**Which of the crystals of three elements has the maximum zone-centre phonon frequency without LO shift we want?**

There are 12 crystals of three elements to choose from, and the target is a maximum zone-centre phonon frequency without LO shift of 818.0 cm⁻¹, within 20.0 cm⁻¹. Each candidate gets its own PBE calculation in Quantum ESPRESSO.

Previous calculations supply the bulk modulus for all of the candidates, collected here.

```
candidate                  bulk modulus (GPa)
Hg2TeSe (P-4m2)                            38
B2PN (R3m)                                213
Sr4Sb2O (I4/mmm)                           42
Sc2SeO2 (I4/mmm)                           99
SrTaO3 (cubic perovskite)                 184
Al4Sb3As (P-43m)                           53
InBiN2 (R-3m)                             137
GaAlAs2 (P3m1)                             64
Ti2N2O (Cc)                               211
SiGeS4 (I-4)                               21
Sc2CdO4 (spinel)                          141
Ga2Ge2O7 (Fd-3m)                          199
```

A useful pattern holds for crystals of three elements in earlier results: a higher bulk modulus mostly comes with a higher maximum zone-centre phonon frequency without LO shift.

The search starts with Sc2CdO4, which gives 610.0 cm⁻¹.

Since the value is below the target, Ga2Ge2O7 follows, its bulk modulus of 199 GPa being higher. It returns 836.1 cm⁻¹.

This is the crystal the search was looking for, found after two runs.